Which pressure gives FeAs2 (Pnnm) a minimum direct gap of 0.476 eV? A deviation of up to 0.007 eV is accepted. The minimum direct gap is calculated with LDA in GPAW. PBEsol was used for the relaxation that preceded these calculations. Calculations can be done for 0, 5, 10 and 20 GPa and for no other setting.

Start at 0 GPa. This gives 0.440 eV.

The value from the first run is too low. That run used an extreme setting, so every remaining setting lies on one side. We try 10 GPa next and get 0.511 eV.

By a linear estimate, the target lies at about 5.1 GPa. The closest available setting is 5 GPa, and it gives 0.478 eV.

Close enough to the target of 0.476 eV. The search ends after three runs.